Among 16 crystals that contain tin, we look for a mean nearest-neighbour distance of 2.20 Å, allowing a tolerance of 0.04 Å. The mean nearest-neighbour distance is computed with PET-OMat-S in UPET 0.3.1, one candidate at a time. As a guide, the known values of the mean atomic mass are listed below for each candidate.

```
candidate       structure  mean atomic mass (u)
SiGeSnN4           P2_1/m                    39
Ge3Sn2S5             C2/m                    62
AgPdSn             I4/mmm                   111
Ge13Sn3              P3m1                    81
Si3Ge3SnC              Cm                    54
AgAu2Sn             P-6m2                   155
Ag3Au7Sn2Bi3         P3m1                   171
Al3Cu12Sn           P-6m2                    60
CuAuSn2             P-31m                   124
Ni8Cu2Ag2SnSb3     I4/mmm                    81
WSnO5              Pmc2_1                    55
Zr6Sn2B             P-62m                    88
SiSn3O8              C2/m                    43
Nb2NiSnO8            C2/m                    41
Si3Ge4Sn2C           Imm2                    62
LaNi2SiSn            I4mm                    81
```

In crystals that contain tin, as earlier results show, those with a higher mean atomic mass mostly also have a larger mean nearest-neighbour distance. The search is directed accordingly. The first candidate is Ge3Sn2S5, with a mean nearest-neighbour distance of 2.67 Å. With the result above the target, we continue with SiGeSnN4, whose mean atomic mass is lower at 39 u. It gives 1.82 Å. A straight line through the last two results puts the target at a mean atomic mass of about 49 u. Of the crystals left, Si3Ge3SnC comes nearest, with 54 u, and gives 2.21 Å. This value agrees with the target of 2.20 Å within the tolerance, so this crystal is the one looked for.